**Mean nearest-neighbour distance of HfTa2Nb2C5 (R-3m) as a function of biaxial strain in the (0001) plane**

For HfTa2Nb2C5 (R-3m), the biaxial strain in the (0001) plane that gives a mean nearest-neighbour distance of 2.2160 Å within 0.0020 Å is determined with PET-MAD-S 1.6, using UPET 0.3.1. Runs are possible only at the following settings: -4.5, -3, -1.5 and 0 %.

The initial calculation is performed at -1.5 % and yields 2.2283 Å. The value obtained so far is too high. Since stretching a crystal usually moves its atoms apart, -3 % was run next, and 2.2159 Å was obtained. With this, 2.2160 Å is reached within the tolerance, and no further setting is tried. Exactly 2.2160 Å is estimated, by interpolation, to be reached at about -2.99 %.